To find out which biaxial strain in the (100) plane brought the band gap of In8TeSe6S (Cm) to 0.924 eV (within 0.030 eV), I did a series of calculations in the unnamed plane-wave code with r2SCAN+D3(BJ). The set of settings open to calculation was -1.6, -0.8, 0, +0.8 and +1.6 %, and nothing else.

The starting point was -1.6 %, and the run there gave 1.150 eV. The result from the first run, made at an end setting, was too high. Because no setting existed past that end, the search could only continue in one direction, and 0 % gave 0.834 eV. The last two runs, joined by a straight line, pointed to about -0.46 %. The closest setting I could use was -0.8 %, and it gave 0.996 eV. Neither -0.8 % nor 0 % gave a result within the tolerance, although these two neighbouring settings straddled 0.924 eV. Interpolating linearly between them gave about -0.44 %. Of the two, -0.8 % came closest with 0.996 eV.